This example shows how to search for the biaxial strain in the (001) plane that brings the mean nearest-neighbour distance of Cd2Hg2Te2SeS (Pmm2) to 2.6247 Å, within 0.0005 Å. Each run is an LDA calculation in VASP. Runs are possible at -1, -0.5, 0, +0.5 and +1 %, and at no other settings in between or beyond these.

The first run, at +0.5 %, gives 2.6300 Å. At the moment the value is too high. It helps to recall that stretching a crystal usually moves its atoms apart. Following this, we choose 0 %, and the result is 2.6273 Å.

A straight line through the last two runs reaches the target at about -0.48 %. The nearest setting available is -0.5 %, which gives 2.6246 Å. That falls within the tolerance, and the search is complete.